At what thickness of a film with (110) faces does the minimum direct gap of CdSe (zinc blende) reach 1.44 eV, to within 0.02 eV? We answer this with calculations using PBE in VASP 6.6.1. The set of available settings is limited to 6.6, 8.8, 11 and 13.2 Å.

At 13.2 Å, the first calculation gives 1.11 eV. At the extreme setting the value is too low. With no setting further out to try, the search has to continue on the opposite side, and 11 Å is the next candidate. Its result is 1.20 eV. That moved the value the right way, though not far enough. Going further, to 6.6 Å, gives 1.45 eV. That is within the tolerance, so the search finishes after three runs.